The task is to find the biaxial strain in the (11-20) plane giving MgZnCdO3 (P-3m1) a density of 6.565 g/cm³, to within 0.010 g/cm³. Runs are done with PBEsol in Quantum ESPRESSO. Calculations can be run at -2, -1, 0, +1 and +2 % and at no other settings.

At +2 %, the first run gives 6.343 g/cm³. It is known that stretching a crystal usually lowers its density. With the value too low, the next setting is +1 %, and it gives 6.418 g/cm³. A straight line through the last two results meets the target at about -1.0 %, so we run at the nearest available setting, -1 %, and get 6.562 g/cm³. This is close enough to the target, and the search ends after three runs.